At what share of In replaced by Al does GaIn3AsN3 (Amm2) reach a volume per atom of 14.15 Å³, within 0.20 Å³? I addressed this with a series of PET-OMat-S calculations in UPET. Calculations can be carried out only at the following settings: 0, 16.7, 66.7, 83.3 and 100 %.

The initial calculation at 100 % resulted in 13.45 Å³. My first run, at an end of the range of settings, fell short of the target. With every remaining setting on one side of it, I continued with 66.7 % and obtained 14.82 Å³. A straight line through the last two runs reaches the target at about 83 %. The nearest available setting is 83.3 %, which gave 14.14 Å³. This is close enough to 14.15 Å³ to fall within the tolerance, so no further runs were needed.

Below, each of the runs described above appears in the order in which I performed it.

| share replaced (%) | volume per atom (Å³) |
|---|---|
| 100 | 13.45 |
| 66.7 | 14.82 |
| 83.3 | 14.14 |